# Screening crystals that contain indium by effective hole mass

This search goes through 10 crystals that contain indium looking for an effective hole mass of 0.63 mₑ within 0.05 mₑ. The effective hole mass of each candidate comes from a separate GLLB-SC calculation in GPAW. Before these calculations, the crystal structures had been relaxed with r2SCAN. Each candidate's band gap is known from previous calculations and is listed below.

| candidate | band gap (eV) |
|---|---|
| YScInN3 (I4mm) | 2.3 |
| AlInP2 (I-42d) | 2.9 |
| AlIn3AsP3 (P3m1) | 1.3 |
| Ga2In2AsP3 (Amm2) | 1.3 |
| AlGaIn2N4 (Pm) | 1.6 |
| MgIn4HgS8 (F-43m) | 2.0 |
| AlInB2N4 (Pm) | 2.1 |
| InBO3 (R-3c) | 5.3 |
| AlGaIn2AsP3 (Amm2) | 1.5 |
| K3InF6 (Fm-3m) | 9.9 |

Previous results for crystals that contain indium show effective hole mass mostly increasing with band gap, so the candidates are chosen with that in mind.

1. We start with AlIn3AsP3, which gives 0.22 mₑ.
2. The result is below the target. Next is AlInP2, whose band gap is larger at 2.9 eV, and it comes out at 0.31 mₑ.
3. That is too low, so we move to a crystal with a larger band gap: InBO3, at 5.3 eV. It gives 1.56 mₑ.

This is where the search stops. Judging by the results and the guiding rule, a matching crystal would have a band gap somewhere between 2.9 eV and 5.3 eV. Among the candidates not yet tried, none lies there. The closest result so far is 0.31 mₑ, for AlInP2.